For LiMg14SbO16 (P4/mmm), the question was at which biaxial strain in the (110) plane its in-plane stress would equal 4.6 GPa, to within 0.5 GPa. Runs with PET-OMAD-S in UPET were made to answer it. Runs could be performed only at -1.5, -0.75, +0.75 and +1.5 %.

The first run, at −0.75 %, gave −2.5 GPa. The result up to this point had been too low. As more stretching needs more tensile stress, +1.5 % lay on the side that should correct this, and it gave 4.7 GPa. That value was close enough to 4.6 GPa, and no further runs were made. In total the search took two runs. An interpolation between the runs placed exactly 4.6 GPa at about +1.469 %.